## BiS2 (C2/m) and its formation energy: a scan of share of Bi replaced by Sb

At which share of Bi replaced by Sb does the formation energy of BiS2 (C2/m) come to −0.374 eV/atom, within 0.004 eV/atom? Calculations with rev-vdW-DF2, run in Quantum ESPRESSO 7.5, are used to find out. Runs can be carried out at 0, 25, 50, 75 and 100 %, and nowhere in between.

The first run, at 25 %, gives −0.397 eV/atom. This lies below the target. To establish the direction, a second run is carried out at 50 %, which gives −0.375 eV/atom. This lies within the tolerance, so the search ends here.